Which of 13 crystals that contain platinum has a linear thermal expansion coefficient at 300 K of 9.94 ×10⁻⁶/K, to within 0.20 ×10⁻⁶/K? The linear thermal expansion coefficient at 300 K is calculated with PET-OMAD-S in UPET 0.3.1, one candidate at a time. Earlier calculations have provided the shear modulus for every candidate. These are collected in the following table.

| candidate | shear modulus (GPa) |
|---|---|
| PtRh3 (Cu3Au type) | 160.2 |
| ZnPt (P4/mmm) | 67.2 |
| VPt (P4/mmm) | 155.5 |
| PtRe (Pmma) | 141.1 |
| MgPt (WC type) | 26.5 |
| Al3NiPtRh (P4mm) | 56.5 |
| NiPt3Si8 (Pm-3m) | 25.5 |
| Ti3Pt (Pm-3n) | 74.3 |
| Al2CuPt (P-6m2) | 47.4 |
| PtRu3 (Cu3Au type) | 201.5 |
| LuPt3 (Cu3Au type) | 84.6 |
| K2PtCl4 (P4/mmm) | 8.7 |
| AlCuPt (Imm2) | 60.9 |

Earlier results for crystals that contain platinum show that those with a higher shear modulus mostly have a smaller linear thermal expansion coefficient at 300 K. We use this to guide the choice.

The search opens with K2PtCl4, which gives 43.44 ×10⁻⁶/K.

Too high, so a higher shear modulus is wanted. We take PtRu3 (201.5 GPa), which yields 7.72 ×10⁻⁶/K.

The target has not been reached, and so the next choice is PtRh3, with a lower shear modulus (160.2 GPa). This gives 7.78 ×10⁻⁶/K.

The result is below the target. The next candidate should have a lower shear modulus, and PtRe, at 141.1 GPa, gives 6.99 ×10⁻⁶/K.

This result for PtRe runs against the rule of thumb, showing that other things besides the shear modulus matter. The search continues. Since the value is too low, we choose LuPt3, with a lower shear modulus of 84.6 GPa, and obtain 9.99 ×10⁻⁶/K.

This crystal is therefore the one we wanted, found after five runs.